The target is a density of 13.611 g/cm³ for Ta3Mn3Sb2 (Pmm2), with a tolerance of 0.090 g/cm³. The share of Mn replaced by Hf is varied between runs, each calculated with SevenNet-l3i5 in SevenNet. At settings other than 0, 33.3, 66.7 and 100 %, no runs could be done.

The calculation at 66.7 % serves as a starting point and gives 13.024 g/cm³. Being too low, the result calls for a change of setting whose direction is not yet known. The run at 0 % gives 11.703 g/cm³. Drawing a straight line through the two most recent results gives an estimate of about 96 %. At the nearest available setting, 100 %, the value is 13.587 g/cm³. This result is close enough to the target of 13.611 g/cm³, so the search stops here, after three runs in total.